### Finding a crystal with a given mean nearest-neighbour distance among crystals of space group Cmcm

Which of 10 crystals of space group Cmcm has a mean nearest-neighbour distance of 1.87 Å, within 0.02 Å? We calculated the mean nearest-neighbour distance with CHGNet 0.3.0 in the chgnet package, one candidate at a time.

For each candidate, the table gives the known mean atomic mass.

```
candidate  mean atomic mass (u)
MoB                          53
MgCr2O4                      27
HfGe2                       108
MgTi2O5                      25
Re3B                        142
Nb3N5                        44
SrCuO2                       46
MnSeO4                       33
VInO4                        38
MgSiO3                       20
```

Earlier results for crystals of space group Cmcm show that those with a higher mean atomic mass mostly have a larger mean nearest-neighbour distance. We used this to guide the choice.

The first calculation, for HfGe2, gives 2.66 Å. To lower the result, we chose MgTi2O5, whose mean atomic mass is lower (25 u). This gives 1.90 Å. A straight line through the last two results puts the target at a mean atomic mass of about 22 u. Of the remaining candidates, MgSiO3 comes nearest (20 u). It gives 1.86 Å. The target is met by MgSiO3, at 1.86 Å.